Among 14 crystals that contain silver, I looked for one with an elastic constant C11 of 78.16 GPa, within 4.00 GPa, calculating the elastic constant C11 with PET-OMAD-S in UPET for one candidate at a time.

For each candidate, the formation energy has been calculated previously and is given in the following table.

| candidate | structure | formation energy (eV/atom) |
|---|---|---|
| InAg4Au2Sn | P3m1 | 0.0399 |
| Cu2AgPt | R-3m | -0.0180 |
| Li2CdAg | F-43m | -0.2349 |
| Li2AgGe | F-43m | -0.3432 |
| ZrZnAgC2 | I-4m2 | 0.5191 |
| CuAg3Au2Sn6 | R-3 | -0.0821 |
| LuAg2 | I4/mmm | -0.3198 |
| AlAg | NiAs type | -0.0925 |
| Mg2AlAgTe4 | I-42m | -0.5488 |
| SrAg4SbAs | R3m | -0.3102 |
| KIn6Ag4 | P-6m2 | -0.0992 |
| Li2AgPb | F-43m | -0.2817 |
| AgSbSeS | R3m | -0.1835 |
| GaCd2AgSe4 | I-42m | -0.4842 |

To choose the next candidate, I relied on earlier results for crystals that contain silver: those with a higher formation energy mostly show a higher elastic constant C11. For Li2AgPb, the first candidate, the result was 49.04 GPa. The result being too low, the next candidate was AgSbSeS, which has a higher formation energy (-0.1835 eV/atom). It gave 107.46 GPa. Joining the last two results by a straight line suggests a formation energy of about -0.2328 eV/atom. I took Li2CdAg (-0.2349 eV/atom), the nearest of those left, and obtained 77.35 GPa. This crystal is therefore the one sought, found after three runs.